**Screening crystals of space group P3m1 that contain carbon for a target elastic constant C33**

Using PET-MAD-S 1.6 in UPET 0.3.1, we calculate the elastic constant C33 of 11 crystals of space group P3m1 that contain carbon in sequence until one reaches 202.2 GPa within 20.0 GPa.

For each candidate, the formation energy is known from earlier calculations and is listed below.

| candidate | formation energy (eV/atom) |
|---|---|
| Ta2WCN2 | -0.8728 |
| Ti2MoCN2 | -1.2517 |
| TaW2Mo2C5 | -0.2471 |
| TaWC | -0.3947 |
| AlWCN | -0.3312 |
| NbSi2Ge2C | 0.2958 |
| K2Sn2CS | 0.0309 |
| Nb2WCN2 | -0.8869 |
| Ge4SnC | 0.5433 |
| V2WCN2 | -0.8887 |
| Nb2VCN2 | -1.0275 |

Among crystals of space group P3m1 that contain carbon, previous calculations indicate that those with a higher formation energy tend to have a lower elastic constant C33. The search uses this trend.

1. The search begins with Ta2WCN2. Its calculated elastic constant C33 is 693.8 GPa.
2. Too high: the next candidate needs a higher formation energy. Ge4SnC, at 0.5433 eV/atom, yields 154.5 GPa.
3. A linear estimate from the last two results places the target near a formation energy of 0.4180 eV/atom. The closest remaining candidate, NbSi2Ge2C at 0.2958 eV/atom, yields 243.9 GPa.

The search ends without a match. The results so far and the guiding rule place the wanted crystal at a formation energy between 0.2958 eV/atom and 0.5433 eV/atom, yet no untried candidate lies in that interval. The closest result, 243.9 GPa, belongs to NbSi2Ge2C.